Using PBE in VASP 6.6.1, we search for the biaxial strain in the (001) plane at which the density of LaScSi2O7 (C2) equals 4.099 g/cm³ to within 0.006 g/cm³. We should keep in mind that runs are possible only at -3, -2, -1 and 0 %.

Starting at 0 %, we obtain 4.062 g/cm³.

To correct a value that is too low, we use the fact that stretching a crystal usually lowers its density. It points to -1 % as the next setting, for which we find 4.099 g/cm³. That falls within the tolerance, so no further runs are needed, and the search is complete after two runs.